Question: at which biaxial strain in the (001) plane does the volume per atom of Al2Mo (I4_1/amd) reach 14.720 Å³, within 0.020 Å³? Calculations with PET-OMAD-S in UPET are used to answer it. Only the settings -1, 0, +1 and +2 % are accessible to the calculations.

The first run, at 0 %, gives 14.843 Å³. -1 % is chosen next because the value so far is too high and stretching a crystal usually gives it more volume. It gives 14.706 Å³. With this result inside the tolerance of the target, the search is complete. By interpolation, the value would equal 14.720 Å³ exactly at about -0.90 %.